This section looks for a crystal among 12 crystals that contain tellurium whose density is 8.2 g/cm³, within 0.1 g/cm³. Candidates are calculated one after another with PBE+D3(BJ) in VASP.

Below, each candidate is shown with its mean atomic mass, which is available in advance.

\begin{tabular}{lr}
\hline
candidate & mean atomic mass (u) \\
\hline
Sn4TeSeS6 (Pm) & 72.81 \\
Sb2TeSeS (P2/m) & 96.43 \\
Zr3TiTe8 (P2/m) & 111.86 \\
HfTaVTe6 (P3m1) & 130.66 \\
Sc2GeTe2Se2 (R-3m) & 82.24 \\
As2Te2O (R3m) & 84.21 \\
TiMoTe4 (Pmn2\_1) & 109.04 \\
Pd2Te2SeS (P3m1) & 96.51 \\
GaSbTeSe2 (Cm) & 95.41 \\
Ga5Te3S2 (I4/mmm) & 79.55 \\
Bi4Te3Se3 (P2/m) & 145.56 \\
TeSeO6 (C2) & 37.82 \\
\hline
\end{tabular}

Earlier results for crystals that contain tellurium show that those with a higher mean atomic mass mostly have a higher density. This guides the choice of candidates.

1. A first calculation for Ga5Te3S2 yields a density of 5.9 g/cm³.
2. The result falls short of the target. Moving to a higher mean atomic mass, the next candidate is HfTaVTe6 (130.66 u), which gives 8.4 g/cm³.
3. Since the value is above the target, a candidate with a lower mean atomic mass is chosen: Zr3TiTe8, at 111.86 u. Its result is 6.7 g/cm³.

Outcome of the search: no match. From the guiding rule and the results so far, the mean atomic mass sought is between 111.86 u and 130.66 u. Among the candidates that remain untried, none has a value in this range. Of all the computed crystals, HfTaVTe6 came closest, at 8.4 g/cm³.